For Ru2W3Mo (Amm2), we look for the pressure that brings the lattice parameter b to 3.858 Å, to within 0.003 Å, using PBEsol calculations in VASP. For this, the options are 0, 4, 8 and 16 GPa, with nothing outside that list.

The search opens with a run at 0 GPa. The result is 3.871 Å. So far the result is too high, and pressure usually shortens the lattice parameters. That points to 4 GPa, and the run there gives 3.857 Å. This is close enough to 3.858 Å, and the search ends. Interpolated between the runs, the precise target of 3.858 Å corresponds to about 3.71 GPa.